Adjustment of the shear strain between [110] and [001] to reach a chosen mean nearest-neighbour distance for Si (diamond)

Target: a mean nearest-neighbour distance of 2.3388 Å for Si (diamond), within 0.0010 Å. The setting varied is shear strain between [110] and [001], and each run is carried out with PET-MAD-S 1.6 in UPET 0.3.1. Only the settings 0, +1.8, +3.6 and +5.4 % are available for runs in this workflow.

A first calculation at +5.4 % returns 2.3293 Å. With the first run at the limit of the range giving too low a value, the remaining settings all lie on one side of it. Of these, +1.8 % is taken next. The result is 2.3474 Å. Drawing a straight line through the two most recent points suggests about +3.5 %. The closest setting that can be used is +3.6 %, yielding 2.3382 Å. This meets the target of 2.3388 Å within the tolerance, which concludes the search.

Each run discussed in this section appears in the table below, listed in the order in which it was made.

```
strain (%),mean nearest-neighbour distance (Å)
5.4,2.3293
1.8,2.3474
3.6,2.3382
```